Finding a crystal with a chosen elastic constant C11 among crystals that contain lead

The question in this section is which of 12 crystals that contain lead has an elastic constant C11 of 46 GPa, to within 8 GPa. The elastic constant C11 was calculated one candidate at a time with SevenNet-l3i5 in SevenNet.

The table below lists the formation energy of each candidate, taken from earlier calculations.

<table>
<tr><th>candidate</th><th>structure</th><th>formation energy (eV/atom)</th></tr>
<tr><td>LiRePb2O6</td><td>Fm-3m</td><td>−1.46</td></tr>
<tr><td>Li4Mg2SnPb</td><td>R-3m</td><td>−0.29</td></tr>
<tr><td>GeSnPb2</td><td>P3m1</td><td>0.16</td></tr>
<tr><td>SrHf2PbO6</td><td>P4/mmm</td><td>−2.95</td></tr>
<tr><td>NaYPb2O6</td><td>P4/mmm</td><td>−1.44</td></tr>
<tr><td>Na2PbO2</td><td>I4/mmm</td><td>−0.97</td></tr>
<tr><td>Ba2SnPbO6</td><td>I4/m</td><td>−1.93</td></tr>
<tr><td>ZrAl2PbO6</td><td>P-3m1</td><td>−2.48</td></tr>
<tr><td>MgBePb2As4</td><td>I-4</td><td>−0.09</td></tr>
<tr><td>LaAuPb</td><td>P6_3mc</td><td>−0.72</td></tr>
<tr><td>KPbCl3</td><td>cubic perovskite</td><td>−1.47</td></tr>
<tr><td>PbGeO3</td><td>R3c</td><td>−1.31</td></tr>
</table>

Earlier results for crystals that contain lead show that those with a higher formation energy mostly have a lower elastic constant C11, and this was used to guide the choice of candidates.

The search started with Ba2SnPbO6, giving an elastic constant C11 of 205 GPa. Since the result is too high, I moved to Li4Mg2SnPb, whose formation energy is higher at −0.29 eV/atom, and this gives 58 GPa. A linear estimate based on the last two results suggests a formation energy of about −0.16 eV/atom. Of the remaining crystals, MgBePb2As4 (−0.09 eV/atom) lies nearest to this, and its result is 60 GPa. The rule of thumb does not work for MgBePb2As4, whose result moved away from the target. The formation energy is evidently not the whole story, and the search goes on. Since the result is too high, I moved to GeSnPb2, whose formation energy is higher at 0.16 eV/atom, and this gives 47 GPa. This is close enough to 46 GPa to meet the tolerance, so this crystal is the one that was wanted.